Tuning the volume per atom of Ni2SiGe (P2_1/m) by biaxial strain in the (100) plane

Target: a volume per atom of 13.00 Å³ for Ni2SiGe (P2_1/m), within 0.02 Å³. Calculations with MACE-MPA-0 in MACE search over biaxial strain in the (100) plane. The search is limited to runs at -1.6, -0.8, 0, +0.8 and +1.6 %.

At -1.6 %, the result is 12.71 Å³. The current value is too low. As stretching a crystal usually gives it more volume, the search steps to 0 % and obtains 12.89 Å³. On a straight line through the last two points, the target lies at about +0.98 %. A run at the nearest setting, +0.8 %, gives 12.99 Å³. This is within tolerance of the target, 13.00 Å³, and the search ends after three runs.